Matching a desired mean nearest-neighbour distance within a set of crystals that contain molybdenum

In this example we ask which of 12 crystals that contain molybdenum has a mean nearest-neighbour distance of 2.722 Å, within 0.030 Å. The mean nearest-neighbour distance is calculated for one candidate at a time, using SevenNet-0 in SevenNet 0.13.0. To guide the search we use the mean atomic mass, which is known for each candidate and shown in the following table.

| candidate | mean atomic mass (u) |
|---|---|
| HfMoN2 (Pmm2) | 75.6 |
| AlMo4P2C (P-3m1) | 60.6 |
| MoSiN2 (P6_3/mmc) | 38.0 |
| W2Mo (Fmmm) | 154.5 |
| MoTeO6 (P4/mbm) | 39.9 |
| MoSb2 (Pnnm) | 113.2 |
| W2Mo (I4/mmm) | 154.5 |
| WMoN2 (Pmm2) | 77.0 |
| CoNiMo2P2 (P-62m) | 61.9 |
| W2MoSi6 (C222) | 70.2 |
| ZrTa2Nb2MoN6 (P-6) | 68.2 |
| CrMo3N4 (P2/m) | 49.5 |

To choose among the candidates, we can draw on earlier results for crystals that contain molybdenum. In these, crystals with a higher mean atomic mass mostly have a larger mean nearest-neighbour distance.

The first candidate is W2MoSi6, with a calculated mean nearest-neighbour distance of 2.561 Å. This is too low, so we next choose a crystal with a higher mean atomic mass: WMoN2, whose mean atomic mass is 77.0 u. It gives 2.183 Å. This is a step in the wrong direction, although the rule of thumb suggested otherwise. The mean atomic mass is clearly not all that counts, as the case of WMoN2 shows. We are below the target, so we look for a higher mean atomic mass. The choice falls on W2Mo (Fmmm), with 154.5 u, which gives 2.750 Å. This crystal therefore meets the target of 2.722 Å, and the search is complete. It took three runs.